The task is to find which of 8 crystals of space group P3m1 has a minimum direct gap of 0.8 eV, within 0.1 eV. Single-candidate runs with AM05 in SIESTA are used. All structures had been relaxed with PBEsol before these calculations.

Candidates and their known mean atomic mass:

| candidate | mean atomic mass (u) |
|---|---|
| Al5InN6 | 27.81 |
| Y2GaN3 | 48.26 |
| GaAl3N4 | 25.84 |
| Zn4TeSe2S | 72.39 |
| Ga3AlN4 | 36.52 |
| YAl3N4 | 28.23 |
| ScBiO3 | 60.39 |
| AlGa3In2As6 | 76.28 |

Earlier results for crystals of space group P3m1 show that those with a higher mean atomic mass mostly have a smaller minimum direct gap. This guides the choice of candidates.

Starting with Y2GaN3 gives 1.6 eV.

The result is too high. Zn4TeSe2S, with a higher mean atomic mass of 72.39 u, follows and gives 0.5 eV.

A straight line through the previous two results gives a mean atomic mass of about 65.81 u for the target. Next is ScBiO3 (60.39 u), the nearest remaining, with 1.3 eV.

Search ended without a match. From the results obtained and the search rule, the wanted crystal should have a mean atomic mass between 60.39 u and 72.39 u. No untried candidate falls in this interval. Closest result: Zn4TeSe2S, with 0.5 eV.